## Strain along [100] under uniaxial stress needed to reach a target uniaxial stress for Ca2Li2SbAs (Pmm2)

Sought here is the strain along [100] under uniaxial stress that gives Ca2Li2SbAs (Pmm2) a uniaxial stress of -1.3 GPa within 0.1 GPa. The values come from PBE in VASP. Sampling is restricted to -2.4, -1.2, +1.2 and +2.4 %, with nothing in between.

Starting at +1.2 % yields 0.8 GPa. It is known that more stretching needs more tensile stress. With the current value too high, that points to -2.4 %, and the run there gives -1.3 GPa. The target of -1.3 GPa is met within the tolerance, and the search is complete after two runs.